## Finding the biaxial strain in the (110) plane at which PbF2 (fluorite) reaches a target density

The question addressed here is which biaxial strain in the (110) plane brings the density of PbF2 (fluorite) to 7.95 g/cm³, to within 0.01 g/cm³, and it is answered by a series of WC calculations with GPAW. Only the settings -1.6, -0.8, 0, +0.8 and +1.6 % are admissible in the runs, which means that the search proceeds over these values alone.

A first calculation at +1.6 % gives a value of 7.91 g/cm³.

As the current result is too low and stretching a crystal usually lowers its density, the search continues on the side this indicates, with 0 %. That run gives 8.02 g/cm³.

Fitting a straight line to the last two results suggests a setting of about +1.02 %. The run at +0.8 %, which is closest to this estimate, gives 7.97 g/cm³.

No setting reaches the target of 7.95 g/cm³ within the tolerance. The results for the neighbouring settings +0.8 % and +1.6 % lie on either side of it, and +0.8 %, with 7.97 g/cm³, is the closer one. A straight line through both results crosses the target at approximately +1.07 %.